Which of 13 films with (11-20) faces has an ionisation energy of 5.547 eV, within 0.200 eV? We calculate the ionisation energy with r2SCAN in GPAW, one candidate at a time.

From earlier calculations, the band gap of each candidate is known:

```
candidate,crystal structure,film,band gap (eV)
Al4SbAs2P(11-20),P3m1,4.1 Å,2.15
CdHgS2(11-20),R3m,8.3 Å,1.49
LiBC(11-20),P6_3/mmc,4.1 Å,0.48
MgHgTeSe(11-20),R3m,4.4 Å,2.47
ZnCdSe2(11-20),P3m1,10.3 Å,2.01
Cd2SeS(11-20),R-3m,7.8 Å,0.53
HfSiC2(11-20),R3m,9.8 Å,1.03
Hg2TeS(11-20),R3m,8.8 Å,1.03
Cs2O(11-20),R-3m,8.3 Å,1.04
MgCd2Te2Se(11-20),P3m1,4.5 Å,2.74
In2SbAs(11-20),P3m1,6.7 Å,0.99
Ga2AsP(11-20),R3m,8.0 Å,1.44
Cs2PtC2(11-20),P-3m1,8.6 Å,0.85
```

In films with (11-20) faces, band gap and ionisation energy mostly rise together: a larger band gap goes with a higher ionisation energy. Earlier results show this, and we use it here.

For MgCd2Te2Se(11-20), the first candidate, the ionisation energy is 5.925 eV. Since the result is too high, we choose a crystal with a smaller band gap. This is MgHgTeSe(11-20), at 2.47 eV. Its result is 5.877 eV. A straight line through the last two results puts the target at a band gap of about 0.61 eV. Of the remaining candidates, Cd2SeS(11-20) comes nearest (0.53 eV). It gives 5.333 eV. A straight line through the last two results reaches the target at a band gap near 1.29 eV. The closest candidate still left is Ga2AsP(11-20) (1.44 eV), which gives 5.443 eV. So this is the crystal we were looking for.